At which strain along [110] under uniaxial stress does the volume per atom of LiZnP (half-Heusler) reach 15.60 Å³, within 0.01 Å³? PET-MAD-S 1.6 calculations in UPET answer this. Only 0, +0.75, +1.5 and +2.25 % are available as settings for the runs.

We start at 0 % and obtain 15.51 Å³.

We know that stretching a crystal usually gives it more volume. With the current value too low, this points to +0.75 %, which yields 15.60 Å³. We accept this result, since it falls within the tolerance around the target 15.60 Å³. The search ends after two runs.